The question was which of 9 films that contain nitrogen comes to a density of states near the Fermi level of 0.508 states/eV per atom, within 0.010 states/eV per atom. I calculated the density of states near the Fermi level one candidate at a time with PBE in VASP. For each candidate, the mean nearest-neighbour distance is known from earlier calculations. Here they are:

<table>
<tr><th>candidate</th><th>crystal structure</th><th>film</th><th>mean nearest-neighbour distance (Å)</th></tr>
<tr><td>ZrTi2N3(001)</td><td>Immm</td><td>4.6 Å</td><td>2.1304</td></tr>
<tr><td>NbVN2(11-20)</td><td>P3m1</td><td>7.8 Å</td><td>1.9123</td></tr>
<tr><td>Nb2MoN3(10-10)</td><td>–</td><td>8 Å, Mo at the surface</td><td>2.1473</td></tr>
<tr><td>Re2N(10-10)</td><td>P6_3/mmc</td><td>5.0 Å</td><td>2.1007</td></tr>
<tr><td>Zr5CN4(110)</td><td>I4/mmm</td><td>9.2 Å</td><td>2.2101</td></tr>
<tr><td>ZrTiN2(110)</td><td>P4/mmm</td><td>11.1 Å</td><td>2.1655</td></tr>
<tr><td>TaNbN(100)</td><td>P4/nmm</td><td>6.3 Å</td><td>2.1165</td></tr>
<tr><td>HfTiN(010)</td><td>Cmmm</td><td>3.8 Å</td><td>2.1025</td></tr>
<tr><td>Fe2NiN3(110)</td><td>–</td><td>9 Å, Ni at the surface</td><td>1.7892</td></tr>
</table>

Earlier results for films that contain nitrogen show that those with a larger mean nearest-neighbour distance mostly have a lower density of states near the Fermi level, and I used this to guide the choice. For Fe2NiN3(110), the first one I calculated, the result was 0.709 states/eV per atom. Being too high, the result pointed to a crystal with a larger mean nearest-neighbour distance. That was NbVN2(11-20), at 1.9123 Å, with a result of 0.562 states/eV per atom. This was too high, which called for a larger mean nearest-neighbour distance. I chose Re2N(10-10) at 2.1007 Å, and the result was 0.570 states/eV per atom. Contrary to the rule of thumb, Re2N(10-10) took the value further from the target, which shows that the mean nearest-neighbour distance does not decide everything. The search went on nonetheless. Since the result was above the target, I moved to Nb2MoN3(10-10), with a larger mean nearest-neighbour distance of 2.1473 Å, and got 0.512 states/eV per atom. That makes this crystal the one being looked for, and the search stops here.